We look for a crystal with an ionisation energy of 4.029 eV, within 0.100 eV, among 10 films that contain sodium. Candidates are calculated one at a time with PBEsol, using VASP 6.6.1. Previous calculations provide the band gap for all candidates, summarised here.

```
candidate	crystal structure	film	band gap (eV)
NaInTe2(101)	I4/mcm	10.8 Å	0.9
Na3PS4(001)	I-43m	6.9 Å	2.7
NaBiSeS(11-20)	R3m	4.1 Å	2.1
Cs2NaScI6(110)	Fm-3m	8.4 Å	2.5
Na4TlBrCl4(11-20)	R-3m	6.1 Å	2.8
NaZnP(100)	P4/nmm	10.0 Å	0.6
Na3Sb(0001)	P6_3/mmc	9.5 Å	0.6
KNaSe(110)	half-Heusler	12.9 Å	1.8
Na3P(0001)	P6_3/mmc	17.5 Å	0.5
Na2Li8O5(111)	–	13 Å, Na at the surface	0.2
```

For films that contain sodium, earlier results indicate that the ionisation energy is mostly higher where the band gap is larger. The choice of candidates follows this trend.

First, NaBiSeS(11-20) is calculated, giving 4.843 eV.

That is too high. A candidate with a smaller band gap is needed, so KNaSe(110) (1.8 eV) comes next and gives 3.989 eV.

The result lies within the tolerance, which makes this the crystal the search set out to find.